### Biaxial strain in the (0001) plane as a handle on the volume per atom of C (P6_3/mmc)

Let's find, for C (P6_3/mmc), the biaxial strain in the (0001) plane at which the volume per atom is 8.480 Å³, allowing 0.030 Å³ either way. The calculations are done with LDA in ABINIT. Before guessing, remember that the setting can only be -1, 0, +1 and +2 %, because those are the runs we are able to do.

The first run, at 0 %, gives 8.661 Å³.

We are too high at this point. The physics helps here: stretching a crystal usually gives it more volume. So we move to −1 %, and that gives 8.475 Å³.

So we are within the tolerance of the target and can stop here.